This section finds the biaxial strain in the (001) plane that gives ZrSiS (P4/nmm) a maximum zone-centre phonon frequency without LO shift of 409.2 cm⁻¹, within 3.0 cm⁻¹. All runs used PBEsol as implemented in Quantum ESPRESSO 7.5. Only -2.4, -1.2, 0, +1.2 and +2.4 % are available as settings for the runs.

Starting at 0 %, we obtain 365.9 cm⁻¹. The value falls short of the target. A second run at +2.4 % gives 345.1 cm⁻¹.

The step was in the wrong direction. A run at -1.2 %, on the other side, gives 385.0 cm⁻¹. From a straight line through the last two results, the target lies at about -3.4 %. At -2.4 %, the closest setting, the value is 408.3 cm⁻¹. This is within the tolerance, and the search ends.